## Screening of crystals of space group Pmn2_1 by Young's modulus

Which of 10 crystals of space group Pmn2_1 has a Young's modulus of 217 GPa, within 9 GPa? The Young's modulus is calculated for one candidate at a time, with MACE-MPA-0 in MACE 0.3.16.

Listed below, for each candidate, is the volume per atom as obtained in earlier calculations.

| candidate | volume per atom (Å³) |
|---|---|
| PtIrGe2 | 16.3 |
| NbCo2MoSi2 | 12.9 |
| CoNiB2 | 7.9 |
| Mn2AsP | 12.9 |
| OsTeSe | 21.1 |
| Ti2Pt2SiGe | 15.4 |
| FeSeS | 14.8 |
| In2SeS | 27.0 |
| ZrIr2MoSi2 | 15.1 |
| InBAsP | 19.6 |

The choice was guided by earlier results for crystals of space group Pmn2_1, in which the Young's modulus is mostly lower where the volume per atom is larger.

The search begins with OsTeSe, which gives 195 GPa. A crystal with a smaller volume per atom is required, as the last value is too low. InBAsP, whose volume per atom is 19.6 Å³, yields 74 GPa. For InBAsP, the value moves away from the target, which shows that the volume per atom is not the only factor. The search is continued nonetheless. Since the value is too low, a candidate with a smaller volume per atom is chosen. NbCo2MoSi2 (12.9 Å³) gives 301 GPa. The straight line through the two latest results indicates a volume per atom of about 15.4 Å³. Among those left, Ti2Pt2SiGe, at 15.4 Å³, is nearest. It yields 212 GPa. The target of 217 GPa is matched within the tolerance by this crystal, and the search was closed after four runs.